Choice of share of Ta replaced by Nb for a target bulk modulus of TaC (rock salt)

The bulk modulus of TaC (rock salt) should reach 308 GPa, within 1 GPa. The share of Ta replaced by Nb needed for this is found by PBE calculations in VASP. Runs can be made at 0, 25, 50, 75 and 100 % and at no other settings.

At 100 %, the first run yields 302 GPa. With the value of the first run too low at the extreme setting, the search can proceed in one direction only. It continues with 50 %, giving 313 GPa. By linear estimate from the last two runs, the target lies at about 73 %. The run at 75 %, the nearest setting available, gives 308 GPa. The result meets the target of 308 GPa within tolerance, so the search stops here, after three runs.